To find a crystal among 11 films with (001) faces that contain iron whose net spin moment per atom is 2.63 μB, within 0.07 μB, we run PBEsol calculations in FLEUR for one candidate at a time. The geometries used here come from an earlier relaxation with PBE.

The table below lists the density of states near the Fermi level of each candidate, taken from earlier calculations.

<table>
<tr><th>candidate</th><th>crystal structure</th><th>film</th><th>DOS within 0.2 eV of the Fermi level (states/eV per atom)</th></tr>
<tr><td>FeWMo(001)</td><td>–</td><td>13 Å, W at the surface</td><td>0.875</td></tr>
<tr><td>Fe2Co3(001)</td><td>I4/mmm</td><td>14.2 Å</td><td>0.704</td></tr>
<tr><td>FeMo2(001)</td><td>–</td><td>13 Å, Mo at the surface</td><td>0.906</td></tr>
<tr><td>Fe2Ni(001)</td><td>I4/mmm</td><td>11.1 Å</td><td>0.970</td></tr>
<tr><td>Fe(001)</td><td>–</td><td>7 Å, Fe at the surface</td><td>1.121</td></tr>
<tr><td>Mn2Fe5(001)</td><td>–</td><td>10 Å, Mn at the surface</td><td>1.059</td></tr>
<tr><td>Fe5Co2(001)</td><td>–</td><td>10 Å, Co at the surface</td><td>0.999</td></tr>
<tr><td>Mn2Fe3(001)</td><td>–</td><td>7 Å, Mn at the surface</td><td>1.069</td></tr>
<tr><td>Fe2Ni2Pt(001)</td><td>–</td><td>13 Å, Pt at the surface</td><td>0.951</td></tr>
<tr><td>FeNiCu3(001)</td><td>–</td><td>11 Å, Fe at the surface</td><td>0.743</td></tr>
<tr><td>Fe2Ni3(001)</td><td>–</td><td>13 Å, Ni at the surface</td><td>0.983</td></tr>
</table>

Earlier results help here. Among films with (001) faces that contain iron, those whose density of states near the Fermi level is higher mostly have a net spin moment per atom that is larger, and this guides the choice.

1. For Fe2Co3(001), the first candidate, the result is 2.11 μB.
2. The result is too low. Following the rule of thumb, we pick FeWMo(001), which has a higher density of states near the Fermi level of 0.875 states/eV per atom, and obtain 0.67 μB.
3. Against expectation, FeWMo(001) moved away from the target, a reminder that the density of states near the Fermi level is only a rough guide. Being below the target, this points to a higher density of states near the Fermi level, so we try Fe(001) at 1.121 states/eV per atom. It yields 2.65 μB.

The result agrees with 2.63 μB within the tolerance, so this is the crystal that was sought.